Exercise: at which share of Mg replaced by Ba does the lattice parameter a of MgS (rock salt) reach 5.21 Å, within 0.06 Å? Calculations with PBEsol in Quantum ESPRESSO answer this. Runs are possible only at 0, 25, 50, 75 and 100 %.

We begin at 100 % and obtain 6.34 Å. Result of the first run: too high, at the end of the range. Hence the search continues on the one remaining side, with 50 %, which gives 5.94 Å. Not far enough yet. The next run, further along at 25 %, gives 5.63 Å. Still short of the target in the right direction, we move further to 0 %. It yields 5.18 Å. This is within the tolerance, and the search stops here, after four runs.